This entry searches 13 films that contain lead for one with an ionisation energy of 4.80 eV, within 0.06 eV. Candidates are calculated one by one with r2SCAN+rVV10 in VASP. Relaxation of the structures was done earlier, with PBEsol.

The table below gives the band gap of every candidate. These values come from earlier calculations.

```
candidate        crystal structure                     film  band gap (eV)
PbS(110)                 rock salt                   12.5 Å            1.3
SnPbTe2(110)                     –  10 Å, Sn at the surface            0.3
PbSe(001)                rock salt                    9.2 Å            1.0
Sn4PbSe5(110)               I4/mmm                    6.0 Å            0.8
CdPbTeSe(11-20)                R3m                    6.4 Å            2.0
PbTe(110)                rock salt                    4.6 Å            1.3
SnPb4Se5(100)               I4/mmm                    8.6 Å            1.0
Sn2PbS3(11-20)               P-3m1                    8.2 Å            1.1
BaSn2PbS4(010)                   –  12 Å, Pb at the surface            2.1
PbGeO3(001)                   C2/m                   20.1 Å            1.5
Pb4TeSe2S(100)              I4/mmm                    6.2 Å            1.3
BaPbTe2(110)                     –  10 Å, Pb at the surface            1.0
Pb5Te4Se(11-20)               R-3m                    9.0 Å            1.1
```

Earlier results for films that contain lead show that a larger band gap mostly goes with a higher ionisation energy. This guides the choice.

SnPb4Se5(100) is calculated first. It gives 4.59 eV. The result is below the target. PbTe(110) has a larger band gap (1.3 eV) and is tried next. It gives 4.82 eV. With 4.82 eV, PbTe(110) is close enough to 4.80 eV. The search ends after two runs.